The question for this entry: at which pressure does the lattice parameter c of BaSrZr2O6 (P4/mmm) reach 8.390 Å, within 0.007 Å? We answer it with PBE calculations in VASP 6.6.1. The setup allows runs at 0, 2, 4, 6 and 8 GPa and at nothing in between.

Starting point: 6 GPa, which gives 8.307 Å. The current result is too low. It helps to recall that pressure usually shortens the lattice parameters. Following that, we moved to 2 GPa, with a result of 8.374 Å. We moved in the right direction, just not far enough. The next run is at 0 GPa, further on, and gives 8.410 Å. Between the neighbouring settings 0 GPa and 2 GPa the result passes through 8.390 Å, but neither run lands within the tolerance. The nearest is 2 GPa with 8.374 Å. A straight line between the two results puts the crossing at about 1.1 GPa. No setting is found.